Using PET-OMat-S in UPET 0.3.1, candidates from 8 crystals of space group Pm-3m are calculated one after another to find a maximum zone-centre phonon frequency without LO shift of 210 cm⁻¹, within 20 cm⁻¹. Listed below is the mean nearest-neighbour distance of every candidate, as obtained in earlier calculations.

| candidate | mean nearest-neighbour distance (Å) |
|---|---|
| Nb4CN3 | 2.23 |
| EuB6 | 1.87 |
| CoW15 | 2.74 |
| Ni3HgC | 2.10 |
| Fe3NiP | 2.24 |
| Zn4TeSe3 | 2.75 |
| LiCo3C | 2.01 |
| Mg3NCl3 | 2.46 |

For crystals of space group Pm-3m, earlier results point to a link: a larger mean nearest-neighbour distance usually comes with a lower maximum zone-centre phonon frequency without LO shift. The search uses this as a guide.

For Ni3HgC, the first candidate, the maximum zone-centre phonon frequency without LO shift comes out as 478 cm⁻¹.

With the result too high, Mg3NCl3 is chosen for its larger mean nearest-neighbour distance of 2.46 Å. It yields 337 cm⁻¹.

This is too high, so a crystal with a larger mean nearest-neighbour distance is next: CoW15, with 2.74 Å. It gives 214 cm⁻¹.

This crystal is the one the search was looking for, found after three runs.